The search covers 11 crystals that contain germanium. The goal is a band gap of 1.73 eV within 0.20 eV, calculated for each candidate in turn with RPBE in VASP. The crystal structures were relaxed with PBEsol before these calculations.

The mean atomic mass is known for all candidates and appears in the following table.

| candidate | structure | mean atomic mass (u) |
|---|---|---|
| GeSnO4 | Cmmm | 42.6 |
| Mg2SiGeO6 | Cc | 24.5 |
| SiGeO4 | P2_1 | 27.5 |
| Ni8Si3Ge | Pm | 52.2 |
| MgGeO3 | C2/c | 29.0 |
| Ni2Pt2SiGe3 | Pm | 94.2 |
| Ge2N2O | Cmc2_1 | 37.9 |
| Ge2SiN4 | P2_1/m | 32.8 |
| Si5GeN8 | Pm | 23.2 |
| Ge2SeS | Cm | 64.1 |
| SiGeSn | Ima2 | 73.1 |

The choice follows a trend from earlier results for crystals that contain germanium. Where the mean atomic mass is higher, the band gap is mostly smaller.

You start with Ni2Pt2SiGe3, which gives 0.00 eV.

Since the value falls short of the target, Ge2SeS comes next, with a lower mean atomic mass of 64.1 u. It gives 0.25 eV.

The value is too low. Next is GeSnO4, whose mean atomic mass of 42.6 u is lower, and the result is 1.11 eV.

A linear estimate from the last two results points to a mean atomic mass near 27.1 u. The closest remaining candidate is SiGeO4 (27.5 u), which yields 4.11 eV.

A straight line through the two latest results reaches the target at a mean atomic mass of about 39.5 u. The best match left is Ge2N2O (37.9 u), and it yields 2.77 eV.

After five runs, the search stops. The results and the search rule put the mean atomic mass of the wanted crystal between 37.9 u and 42.6 u. No untried candidate falls in this window, so the search returns no crystal. Of all results, GeSnO4 comes closest, with 1.11 eV.